I want to find the biaxial strain in the (0001) plane at which NiB (NiAs type) has a Fermi velocity of 3.793 ×10⁵ m/s, within 0.020 ×10⁵ m/s. For this I use WC in FLEUR. I should add that the structures themselves were relaxed earlier with PBEsol, not with the method used for these values. My calculations are limited to the following settings: 0, +1, +2 and +3 %.

Starting at 0 %, I find 3.935 ×10⁵ m/s.

My first run used a setting at one end of the range, and the value came out too high. That leaves settings on one side only, so I try +2 % next, which gives 3.756 ×10⁵ m/s.

The target lies between the results at 0 % and +2 %, so I try +1 %, which lies between the two. It gives 3.842 ×10⁵ m/s.

Between +1 % and +2 % there is no further setting to try, and the target 3.793 ×10⁵ m/s lies between their results. Neither result is within the tolerance. I take +2 % as the closest, giving 3.756 ×10⁵ m/s, and estimate by a straight line that +1.6 % would hit the target.